The strain along [110] under uniaxial stress at which the band gap of ZnTe (zinc blende) reaches 1.02 eV within 0.01 eV is sought. It is determined by PBE calculations with the unnamed code. Only -4.5, -3, -1.5 and 0 % are supported as settings for new runs.

A first run is made at -3 %, giving 0.98 eV. Since the result is too low and one run does not show the direction, -1.5 % is tried next. The result is 1.04 eV. The target of 1.02 eV is bracketed by the adjacent settings -3 % and -1.5 %, neither of which is close enough. The best available result is therefore 1.04 eV, from -1.5 %. A straight line between the two results reaches 1.02 eV at approximately -2.0 %.